ABINIT calculations with PBEsol guide the search. The target is a minimum direct gap of 1.531 eV for GeSnO4 (I-4m2), within 0.020 eV. We vary the strain along [001] under uniaxial stress. All structures are first relaxed with PBE. Only then do we compute the values. Only a fixed set of settings is available: -1.2, 0, +1.2 and +2.4 %.

The first run, at 0 %, gives 1.477 eV.

The value is too low. One run does not show which way to go, so we try +2.4 %. It gives 1.287 eV.

Fit a straight line to the last two points. It predicts the target at about -0.7 %. At -1.2 %, the nearest setting, we obtain 1.570 eV.

The target of 1.531 eV sits between the results of -1.2 % and 0 %, two adjacent settings. Neither is close enough. So the search stops here. The nearer one is -1.2 %, which gives 1.570 eV. A straight line between them meets the target at about -0.7 %.